We want the share of S replaced by Se that brings the mean nearest-neighbour distance of ZnS (wurtzite) to 2.39 Å, allowing 0.01 Å either way. Calculations with PET-OMat-S in UPET settle this. The settings we can compute are limited to 0, 16.7, 50, 83.3 and 100 %.

The first run, at 16.7 %, gives 2.37 Å.

We are below the target but do not yet know which way to go, so we also run at 83.3 %. That gives 2.43 Å.

Following a straight line through the last two runs, the target falls at about 39 %. So the next run is at 50 %, the nearest available setting, giving 2.39 Å.

This is close enough to the target of 2.39 Å, and the search ends after three runs.

The table below lists every run from this section in the order it was carried out.

\begin{tabular}{lr}
\hline
share replaced (\%) & mean nearest-neighbour distance (Å) \\
\hline
16.7 & 2.37 \\
83.3 & 2.43 \\
50 & 2.39 \\
\hline
\end{tabular}